# Selection of a crystal with a chosen formation energy from crystals that contain selenium

Among 11 crystals that contain selenium, one is sought whose formation energy equals −1.3758 eV/atom to within 0.0400 eV/atom. Candidates are calculated one by one with PW91 in VASP.

For all candidates, the mean atomic mass is known in advance. The values are as follows.

| candidate | mean atomic mass (u) |
|---|---|
| Li2TaNbSe6 (R3) | 76.16 |
| MnCdSe2 (R3m) | 81.32 |
| Mg2Zn2SeS3 (P3m1) | 44.32 |
| MgCdSe2 (R-3m) | 73.66 |
| HfSiSe4 (P-4m2) | 87.08 |
| YHSe (P-6m2) | 56.30 |
| Zn3TeSeS (P3m1) | 72.46 |
| ZrSiSe4 (Cmmm) | 72.53 |
| MgPbSe2 (R-3m) | 97.36 |
| GaAuSe2 (P3m1) | 106.16 |
| Mg2SeS (Ima2) | 39.91 |

Earlier results for crystals that contain selenium show that those with a higher mean atomic mass mostly have a higher formation energy. This guides the choice.

1. Starting with MnCdSe2, the result is −0.4692 eV/atom.
2. The result exceeds the target. The next candidate should have a lower mean atomic mass, and Mg2Zn2SeS3, at 44.32 u, is chosen. It yields −1.1093 eV/atom.
3. This is too high, so a crystal with a lower mean atomic mass is next: Mg2SeS, with 39.91 u. It gives −1.3728 eV/atom.

This crystal fulfils the condition. The search ends after three runs.